Problem: which of 11 crystals that contain oxygen has a volume per atom of 12.438 Å³, within 0.300 Å³? The volume per atom is calculated with r2SCAN in VASP 6.6.1, one candidate at a time. For each candidate, the mean atomic mass is already available:

| candidate | structure | mean atomic mass (u) |
|---|---|---|
| VMnO4 | Cmmm | 28 |
| Mg4Se3O | Pm-3m | 44 |
| GeC3O8 | C2 | 20 |
| CoH4Cl2O2 | C2/m | 18 |
| SrSc2FeO6 | R-3 | 33 |
| Ba3SrCa2Mo2O12 | P-4m2 | 48 |
| MgCu7O8 | Cm | 37 |
| PNO | Cc | 20 |
| Sr2RuS2O2 | Imm2 | 53 |
| SrSn2PbO6 | I-42m | 63 |
| HfNb3O8 | Immm | 49 |

Among crystals that contain oxygen, a higher mean atomic mass has mostly gone with a larger volume per atom in earlier results. The search uses this as a guide. The search begins with SrSn2PbO6, which gives 13.422 Å³. Too high, so a lower mean atomic mass is chosen: Sr2RuS2O2, at 53 u. Result: 18.296 Å³. Sr2RuS2O2 breaks the rule of thumb: its result is further from the target. Other factors than the mean atomic mass matter here. The search continues. To lower the result, GeC3O8 is taken next, with a lower mean atomic mass of 20 u. It gives 8.858 Å³. The linear estimate from the last two results is a mean atomic mass of about 33 u. The closest remaining candidate is SrSc2FeO6, at 33 u, which gives 12.525 Å³. This crystal meets the target 12.438 Å³ within the tolerance, so it is the one sought. The search ends after four runs.